We want the biaxial strain in the (111) plane at which the strain normal to the plane of Li2Se (antifluorite) comes to −0.499 %, give or take 0.090 %. Calculations with PBEsol in VASP should tell us. We can run the calculations at -2, -1, +1 and +2 % and at no other settings.

At −1 %, the first result is 0.450 %.

So far the result is too high. We know that a crystal that is stretched in a plane usually gets thinner across it, so that points to +2 % as the next setting. It gives −0.882 %.

A linear estimate from the last two points puts the target near +1.1 %, so we run the closest setting, +1 %, and get −0.449 %.

Good enough: it is inside the tolerance band around −0.499 %, so no further runs are needed.